The question is at which strain along [110] under uniaxial stress the volume per atom of Ta3W3N4 (P4mm) reaches 11.72 Å³, within 0.01 Å³. I answer it with r2SCAN calculations in VASP. My runs are limited to -1, -0.5, 0, +0.5 and +1 %.

The first run, at 0 %, gives 11.69 Å³.

The value so far is too low. Since stretching a crystal usually gives it more volume, I moved to +0.5 %, which gave 11.72 Å³.

That is within tolerance, so I stopped there.